The exercise asked which of 13 crystals of space group R3m had a volume per atom of 26.0 Å³, within 0.5 Å³. The volume per atom was calculated with GFN1-xTB in tblite, one candidate at a time.

The known mean atomic mass of each candidate is given below.

| candidate | mean atomic mass (u) |
|---|---|
| AlB3As2P2 | 34 |
| Al3GaAs3P | 51 |
| Al3Ga2AsP4 | 42 |
| Si4Ge5Sn | 59 |
| Ga2In3As4P | 81 |
| CdPb3Te2Se2 | 143 |
| Al3In2As5 | 69 |
| Al8P7N | 28 |
| Si6Ge2SnC5 | 35 |
| Al3InP4 | 40 |
| Si2Ge5Sn | 67 |
| GaIn6As6N | 87 |
| GaB3P2N2 | 24 |

The choice was guided by earlier results for crystals of space group R3m: among them, a higher mean atomic mass mostly came with a larger volume per atom.

A first run was made for Al3Ga2AsP4, giving 21.9 Å³.

The value lay below the target, so the search moved to a higher mean atomic mass. For Al3In2As5, with 69 u, the calculation gave 23.6 Å³.

The last value fell short of the target, so GaIn6As6N, with its higher mean atomic mass of 87 u, was calculated next, giving 25.8 Å³.

The result was within the tolerance of the target, which identified this crystal as the one sought.